### Search over biaxial strain in the (11-20) plane for a target density of AlGaAsP (R3m)

The biaxial strain in the (11-20) plane is sought at which the density of AlGaAsP (R3m) comes to 3.94 g/cm³, to within 0.01 g/cm³. Runs use PBEsol with VASP. The entries for this crystal cover -1, -0.5, 0, +0.5 and +1 % and no other settings.

First run: 0 %, giving 3.91 g/cm³.
So far the value is too low. It is known that stretching a crystal usually lowers its density. Accordingly -0.5 % is tried next and yields 3.94 g/cm³.
This satisfies the tolerance. No more settings are tried.